# A computational search of crystals that contain aluminium for a specified effective hole mass

This search targets an effective hole mass of 0.595 mₑ, within 0.060 mₑ, among 15 crystals that contain aluminium. Each candidate is calculated separately with LDA in SIESTA.

Previous calculations provide the following values of band gap for the candidates:

```
candidate            band gap (eV)
AlBiO3 (R3m)                 2.101
Mg2Al2Te2S3 (P-3m1)          2.124
LiAlS2 (I-42d)               3.200
AlGaIn3N5 (R3m)              0.439
YScAl2N4 (C2/m)              0.581
AlGaS3 (R-3)                 1.575
AlGaInAs3 (P3m1)             0.308
Y2AlInN4 (P3m1)              1.262
ScAl6GaN8 (P1)               3.953
Zn2Al3InO8 (R-3m)            3.016
Sc4AlInN6 (Pm)               0.758
YAl2GaN4 (C2/m)              1.710
Sr2VAlO6 (Fm-3m)             1.272
Al3In2AsP4 (R3m)             1.262
Al3Ga2As3P2 (R3m)            1.208
```

Earlier results for crystals that contain aluminium show that a larger band gap mostly goes with a larger effective hole mass, which guides the choice of candidates.

Starting with ScAl6GaN8, we obtain an effective hole mass of 1.998 mₑ. The value is too high. Next comes AlGaS3, with a smaller band gap of 1.575 eV, giving 0.593 mₑ. This crystal meets the target of 0.595 mₑ within the tolerance, so the search stops here.